For 16 crystals of four elements, the aim is to find one with a minimum direct gap of 3.482 eV (tolerance 0.100 eV). The minimum direct gap was obtained one candidate at a time, using r2SCAN+rVV10 in VASP 6.6.1. The crystal structures had been relaxed beforehand with LDA, a different method from the one used here.

Values of mean atomic mass are known in advance for all candidates and are shown below.

| candidate | mean atomic mass (u) |
|---|---|
| Ga3SbAsP (Imm2) | 72.8 |
| LuScAl2O6 (I-42m) | 37.0 |
| CsPbBr2Cl (P4/mmm) | 107.1 |
| Ba4Zr3SnO12 (Im-3m) | 56.7 |
| Sc2AlGaO6 (R3) | 28.3 |
| Al2In2As3P (R3m) | 67.4 |
| AlGa5AsP5 (Cm) | 50.4 |
| ZrHf2TiO8 (Amm2) | 52.0 |
| La2YScO6 (P4/mmm) | 50.8 |
| In3SbAsP (Imm2) | 95.4 |
| Zn3Cd2Se2S3 (R3m) | 67.5 |
| Li2TaNbO6 (R-3) | 38.4 |
| ZrHf2SiO8 (Amm2) | 50.4 |
| ZrHf2GeO8 (Amm2) | 54.1 |
| Sc2AlBiO6 (R3) | 42.2 |
| ZrHf2TiO8 (Pmm2) | 52.0 |

Earlier results for crystals of four elements indicate that those with a higher mean atomic mass mostly have a smaller minimum direct gap, and the choice was guided by this. Al2In2As3P was calculated first and gives 1.355 eV. Too low a value is obtained, so the search moves to a lower mean atomic mass. LuScAl2O6, at 37.0 u, gives 3.508 eV. The result lies within tolerance, so this is the crystal being searched for.